**Ru (hcp): the pressure for a given elastic constant C11**

The task is to find the pressure at which Ru (hcp) has an elastic constant C11 of 651.18 GPa, within 3.00 GPa. The calculations use PBEsol in VASP 6.6.1. Results can be obtained at 0, 3, 6 and 9 GPa only.

The first run, at 0 GPa, gives 628.58 GPa. At the extreme setting of the first run, the value is too low. This leaves settings on one side only. The search moves to 3 GPa. It gives 651.18 GPa. This is within the tolerance. The search ends.